The biaxial strain in the (110) plane at which ZnHg4Te5 (I-4m2) attains a chosen density

We ask at which biaxial strain in the (110) plane the density of ZnHg4Te5 (I-4m2) reaches 6.949 g/cm³, within 0.005 g/cm³, and answer this with PBE calculations in Quantum ESPRESSO. Runs are available at 0, +0.75, +1.5 and +2.25 % and at no other settings.

Our first calculation was done at +1.5 %. It yields 6.984 g/cm³. The value so far is too high. Since stretching a crystal usually lowers its density, the next run moved to +2.25 %, which gave 6.952 g/cm³. The value 6.952 g/cm³ at +2.25 % is close enough to 6.949 g/cm³, which completes the search in two runs.